What pressure gives SiAsCl (Ima2) a density of 3.066 g/cm³, within 0.020 g/cm³? PBE+D3(BJ) calculations in VASP 6.6.1 provide the answer. The choice is limited to 0, 0.5, 1 and 1.5 GPa, since runs are possible only there.

At 0 GPa, the first run gives 2.868 g/cm³. 0.5 GPa comes next and gives 2.980 g/cm³. It was chosen because the value so far is too low and pressure raises the density.

By a straight line through the last two points the target lies at about 0.88 GPa. The run at 1 GPa, nearest to it, gives 3.080 g/cm³. That lies close enough to the target of 3.066 g/cm³, and the search stops here.

For reference, the runs are listed below in the order they were made.

| pressure (GPa) | density (g/cm³) |
|---|---|
| 0 | 2.868 |
| 0.5 | 2.980 |
| 1 | 3.080 |